Search among crystals of space group Cm for a target Young's modulus

This report covers a search among 13 crystals of space group Cm for a Young's modulus of 100.1 GPa within 8.0 GPa. Each candidate is calculated separately with PET-OMat-S in UPET 0.3.1.

Table of volumes per atom for all candidates, taken from earlier calculations:

| candidate | volume per atom (Å³) |
|---|---|
| Sc3AlIn2N6 | 11.55 |
| Si3GeSnC | 19.20 |
| Sr2ZnPdSi6 | 19.23 |
| Al6SbAs4P | 24.08 |
| GaSb2AsP2 | 29.15 |
| ScInC3N6 | 12.04 |
| Zr2TaCo3 | 15.88 |
| Nb3AlC2N2 | 11.04 |
| Al3Ga3P2N4 | 13.85 |
| Ti3WSi8 | 14.31 |
| CoNi7SiGe7 | 13.39 |
| NiPt6IrSi8 | 14.82 |
| Ta2NbW3C6 | 11.07 |

Among crystals of space group Cm, a larger volume per atom has mostly gone with a lower Young's modulus in earlier results, and the search uses this to choose the next candidate.

1. Run 1: CoNi7SiGe7, 138.7 GPa.
2. Too high. Moving to a larger volume per atom, NiPt6IrSi8 (14.82 Å³) is calculated and yields 187.2 GPa.
3. Contrary to the guiding rule, NiPt6IrSi8 is further from the target. Other factors besides volume per atom are involved, and the search goes on. Since the result is above target, Si3GeSnC is chosen for its larger volume per atom of 19.20 Å³. It gives 99.1 GPa.

This is the crystal that was looked for, and the search ends.